Question: at which share of La replaced by Zr does the lattice parameter b of LaSi (Cmcm) reach 13.481 Å, within 0.005 Å? I answer it with PBE calculations in VASP. My calculations are restricted to 0, 6.25, 12.5 and 25 %, so the answer has to come from those runs.

Run 1, at 25 %, gives 13.579 Å. The first run already sat at an end of the available settings and gave a value that is too high. Only one direction is left to try. I took 12.5 %, which gives 13.481 Å. That is within the tolerance, so I stop here after two runs.